Mean nearest-neighbour distance of MgPb2SeS2 (Imm2) as a function of biaxial strain in the (001) plane

A target mean nearest-neighbour distance of 2.7347 Å, with a tolerance of 0.0020 Å, is set for MgPb2SeS2 (Imm2). The required biaxial strain in the (001) plane is located by calculations with PBEsol in VASP 6.6.1. Runs are restricted to -4.5, -3, -1.5 and 0 %.

The first run, at 0 %, gives 2.7495 Å. Because stretching a crystal usually moves its atoms apart, and the value so far is too high, the search was moved to -1.5 %. A value of 2.7409 Å was found. The last two runs, joined by a straight line, point to about -2.6 %. The nearest setting that can be used is -3 %, where 2.7336 Å is found. This lies within the tolerance of the target, and the search is stopped here.

The table below lists every run described above, in the order performed.

| strain (%) | mean nearest-neighbour distance (Å) |
|---|---|
| 0 | 2.7495 |
| -1.5 | 2.7409 |
| -3 | 2.7336 |